Which of 13 indium-doped crystals has a substitution energy of 2.90 eV, within 0.09 eV? Calculations with r2SCAN in GPAW 26.7.0 are run for one candidate at a time.

Earlier calculations give the distance to the site's neighbours of each candidate. The values are listed below.

| candidate | crystal structure | defect | mean distance to neighbours (Å) |
|---|---|---|---|
| CdAs2 | I4_122 | In-doped, cell of 24 atoms | 2.7767 |
| HfGeSn2O8 | Immm | In-doped, cell of 24 atoms | 2.1329 |
| CdSnF6 | R-3 | In-doped, cell of 32 atoms | 2.1305 |
| PtSnSe4 | Imma | In-doped, cell of 24 atoms | 2.7575 |
| MgCu4Sn | F-43m | In-doped, cell of 24 atoms | 2.9712 |
| V2AlC | P6_3/mmc | In-doped, cell of 32 atoms | 2.8468 |
| HfZn2 | cubic Laves | In-doped, cell of 24 atoms | 2.6830 |
| Al5As4P | R3m | In-doped, cell of 30 atoms | 2.5985 |
| MgZn2O3 | R3 | In-doped, cell of 24 atoms | 2.1103 |
| Ge2SnTe3 | Cm | In-doped, cell of 24 atoms | 3.1572 |
| Ge2SiN4 | spinel | In-doped, cell of 28 atoms | 2.1424 |
| ZrSiC2 | R3m | In-doped, cell of 28 atoms | 2.3076 |
| AlGa2As3 | P6_3mc | In-doped, cell of 36 atoms | 2.6009 |

Among indium-doped crystals, a larger distance to the site's neighbours mostly goes with a smaller value of the substitution energy, according to earlier results. The search uses this relation.

The search starts with In-doped MgCu4Sn, which gives 0.82 eV.

This result is too low. A crystal with a smaller distance to the site's neighbours is taken next. This is In-doped Ge2SiN4, with a distance to the site's neighbours of 2.1424 Å, and it gives 2.90 eV.

With this result the sought crystal is found. The search is complete.